The task is to find which of 15 crystals that contain carbon has a maximum instantaneous d-shell moment of 1.715 μB, within 0.010 μB. The maximum instantaneous d-shell moment is calculated for one candidate at a time with PBEsol+DMFT in w2dynamics. All calculations start from geometries relaxed with r2SCAN. The calculations assume a paramagnet at 600 K. The candidates and their maximum lasting d-shell moment, as obtained in earlier calculations, are as follows.

<table>
<tr><th>candidate</th><th>structure</th><th>max. lasting moment of a d shell (μB)</th></tr>
<tr><td>Zr2VC3</td><td>P-3m1</td><td>0.19</td></tr>
<tr><td>TiTaAlC</td><td>P-6m2</td><td>0.05</td></tr>
<tr><td>TaNb2MoC2</td><td>P3m1</td><td>0.07</td></tr>
<tr><td>HfTaNb2C2</td><td>P3m1</td><td>0.07</td></tr>
<tr><td>TiTa3C4</td><td>Pmmm</td><td>0.03</td></tr>
<tr><td>Fe4C3O</td><td>R-3m</td><td>1.31</td></tr>
<tr><td>TiAlWC</td><td>P-3m1</td><td>0.04</td></tr>
<tr><td>Nb2V2CN3</td><td>P3m1</td><td>0.23</td></tr>
<tr><td>Ti2VC3</td><td>P-3m1</td><td>0.13</td></tr>
<tr><td>GaMo2C</td><td>R3m</td><td>0.09</td></tr>
<tr><td>Zr3NbC4</td><td>Cmmm</td><td>0.00</td></tr>
<tr><td>V6CN2</td><td>P-31m</td><td>0.13</td></tr>
<tr><td>Ta2VC3</td><td>P-3m1</td><td>0.21</td></tr>
<tr><td>Zr2Ti2CN3</td><td>R3m</td><td>0.11</td></tr>
<tr><td>V2GeC</td><td>P6_3/mmc</td><td>0.14</td></tr>
</table>

The choice is guided by a trend seen in earlier results for crystals that contain carbon: where the maximum lasting d-shell moment is larger, the maximum instantaneous d-shell moment is mostly larger as well.

For V2GeC, the first candidate, the calculation gave 1.789 μB.

As the value is too high, the search moved to a smaller maximum lasting d-shell moment, choosing Zr3NbC4 (0.00 μB). The calculation gave 1.639 μB.

The result falls short of the target. The next candidate is therefore Ti2VC3, whose maximum lasting d-shell moment is larger at 0.13 μB. Its result was 1.714 μB.

The result matches the target of 1.715 μB, so this is the crystal that was looked for. The search took three runs.